Calculations with PBE, run in the unnamed code, are used here to find which of 11 crystals that contain silicon has an electronic permittivity of 3.563, within a tolerance of 0.200, testing one candidate at a time.

Earlier calculations already provide the minimum direct gap of each candidate, as listed below.

| candidate | minimum direct gap (eV) |
|---|---|
| ZrSi4GeN8 (Pm) | 2.61 |
| Li2CdSiS4 (I-4) | 3.26 |
| Si3Ge3N8 (Imm2) | 2.11 |
| K2CdSiSe4 (I-4) | 2.00 |
| SiO2 (P4_2/mnm) | 5.04 |
| Si2GeN4 (R3m) | 2.59 |
| AlCuSiSe4 (I-4) | 1.66 |
| Hf3Si3N8 (Imm2) | 1.41 |
| Si2GeN4 (Imma) | 1.85 |
| ZrSi5N8 (I-4) | 3.27 |
| SiO2 (I4_1/amd) | 6.44 |

Previous results for crystals that contain silicon point to a pattern. Those with a larger minimum direct gap tend to have a lower electronic permittivity, and this pattern steers the search. We start with Hf3Si3N8. Its electronic permittivity is 7.331. This is too high, so the next candidate should have a larger minimum direct gap: SiO2 (P4_2/mnm), with 5.04 eV. It gives 3.485. This is close enough to the target of 3.563, so this crystal is the one the search was looking for, found after two runs.